Among 13 sodium-doped crystals that contain oxygen, we look for one with a change in volume per atom of 5.508 % within 0.200 %. PET-OMat-S calculations in UPET 0.3.1 handle one candidate after the other. From earlier calculations, the distance to the site's neighbours of every candidate is known:

| candidate | crystal structure | defect | mean distance to neighbours (Å) |
|---|---|---|---|
| CaMoO4 | I4_1/a | Na-doped, cell of 48 atoms | 2.5605 |
| Li2TaNbO6 | R3 | Na-doped, cell of 40 atoms | 2.3411 |
| CaO | I4/mmm | Na-doped, +3% biaxial strain in the (001) plane, cell of 32 atoms | 2.5540 |
| MgFe2SnO6 | R3 | Na-doped, cell of 40 atoms | 2.2881 |
| Sr3V2O8 | R-3m | Na-doped, cell of 26 atoms | 2.7848 |
| Ca3SiO5 | R3m | Na-doped, cell of 27 atoms | 2.5011 |
| SrGe2PbO6 | P4/mmm | Na-doped, cell of 40 atoms | 2.7417 |
| Mg2ZnCdO4 | P4/mmm | Na-doped, cell of 32 atoms | 2.3794 |
| TaNO | C2/m | Na-doped, cell of 48 atoms | 2.5585 |
| CaAl2O4 | P2_1/m | Na-doped, cell of 28 atoms | 2.5094 |
| BaMoO4 | I4_1/a | Na-doped, cell of 24 atoms | 2.7688 |
| Li2O | antifluorite | Na-doped, cell of 24 atoms | 2.1460 |
| Rb2Sn2O3 | R-3m | Na-doped, cell of 28 atoms | 2.9265 |

This trend holds for sodium-doped crystals that contain oxygen in earlier results: as the distance to the site's neighbours gets larger, the change in volume per atom mostly gets smaller. It guides which candidate comes next.

1. The first candidate is Na-doped Li2TaNbO6, with a change in volume per atom of 2.163 %.
2. To raise the value, the next candidate is Na-doped Li2O, with a smaller distance to the site's neighbours of 2.1460 Å. It gives 5.468 %.

This is the crystal the search looks for, so the search stops.